The question for RuGe (P2_13) is at which pressure its mean nearest-neighbour distance reaches 2.451 Å, within 0.001 Å. We answer it with r2SCAN calculations in VASP. The available settings are 0, 1.5, 3 and 6 GPa, and any answer must come from this list.

A first run at 6 GPa yields 2.439 Å. Our current value was too low. Physics helps here: pressure usually brings the atoms closer together. That fixes the side of the next setting, 3 GPa, and the run there gave 2.445 Å. The last two runs define a straight line that crosses the target at about 0.0 GPa. At 0 GPa, the closest setting we can use, the result is 2.451 Å. That result falls inside the tolerance, and the search ends after three runs.